### Band gap of crystals that contain indium: screening for a target value

Target: band gap of 0.85 eV, within 0.10 eV, among 11 crystals that contain indium. Method rSCAN, program VASP, one candidate per run. The crystal structures had been relaxed beforehand with PBE.

For every candidate the mean atomic mass is known beforehand. It is given below.

| candidate | mean atomic mass (u) |
|---|---|
| GaIn3As2P2 (Cm) | 78.25 |
| YScInN3 (I4mm) | 48.45 |
| KInTe2 (I4/mcm) | 102.28 |
| In2Cd3SiO8 (Cm) | 51.64 |
| GaIn2Sb3 (C222_1) | 110.77 |
| GaIn4Bi5 (R3m) | 157.39 |
| Lu2GaInO6 (P-6m2) | 63.05 |
| AlGa2InO6 (Cm) | 37.72 |
| In3BiAsP (Pm) | 109.89 |
| InCo2Ni (I4/mmm) | 72.84 |
| In4BAs4P (I4mm) | 80.08 |

The selection was guided by earlier results for crystals that contain indium, according to which those with a higher mean atomic mass mostly have a smaller band gap. Starting with GaIn4Bi5, a band gap of 0.00 eV is obtained. Since the result is too low, GaIn2Sb3 follows, its mean atomic mass being lower at 110.77 u. It gives 0.00 eV. Too low. Next is GaIn3As2P2, whose mean atomic mass is lower (78.25 u). Result: 0.17 eV. To raise the value, In2Cd3SiO8 is calculated (mean atomic mass 51.64 u, lower): 0.83 eV. This result meets the target of 0.85 eV, so the crystal sought has been found, after four runs.